At what biaxial strain in the (10-10) plane does the density of LaAlO3 (R-3c) come to 6.357 g/cm³, within 0.010 g/cm³? Calculations with r2SCAN in VASP answer this. Results are available solely for -1, 0, +1 and +2 %.

The search starts at 0 %, with 6.530 g/cm³.

The value so far is too high. Since stretching a crystal usually lowers its density, the next run uses +1 %, which gives 6.449 g/cm³.

A linear estimate places the target at about +2.1 %. The run at the nearest setting, +2 %, yields 6.356 g/cm³.

As this lies within the tolerance, no further runs are needed. The search took three runs.